We have 13 crystals that contain tantalum. We want one whose density of states near the Fermi level is 0.768 states/eV per atom, give or take 0.030 states/eV per atom. Candidates are calculated one by one with LAK in VASP 6.6.1. Structural relaxation was done first, with r2SCAN, not with the method used for the values here.

We start from the mean atomic mass, which is known for all candidates:

| candidate | mean atomic mass (u) |
|---|---|
| TaNbCN (Pm) | 75 |
| Y2TaP3O (Immm) | 67 |
| Ta3Sn (Pm-3n) | 165 |
| TaNbSiC (R3m) | 78 |
| TaNi6W (P-6m2) | 90 |
| TiTa2Mo2C5 (I4/mmm) | 66 |
| Ta4PtSnC4 (P3m1) | 109 |
| Ba2TaSnO6 (P4/mmm) | 67 |
| HfTaGeO6 (Imm2) | 59 |
| Ta2I (C2/m) | 163 |
| TaPd2 (Immm) | 131 |
| ZrTaInC (P-6m2) | 100 |
| TiTa2C3 (Immm) | 74 |

For crystals that contain tantalum, earlier results link mean atomic mass and density of states near the Fermi level. Where the mean atomic mass is higher, the density of states near the Fermi level is mostly higher too. That steers the search.

TiTa2C3 comes first. Its density of states near the Fermi level is 0.284 states/eV per atom.

This is below the target. Next comes Ta4PtSnC4, whose mean atomic mass is higher: 109 u. It gives 0.537 states/eV per atom.

A straight line through the last two results puts the target at a mean atomic mass of about 141 u. Of the candidates left, TaPd2 comes nearest, at 131 u, and it gave 0.547 states/eV per atom.

Too low. The next candidate should have a higher mean atomic mass. We take Ta2I (163 u), which gives 0.773 states/eV per atom.

This is the crystal we were looking for.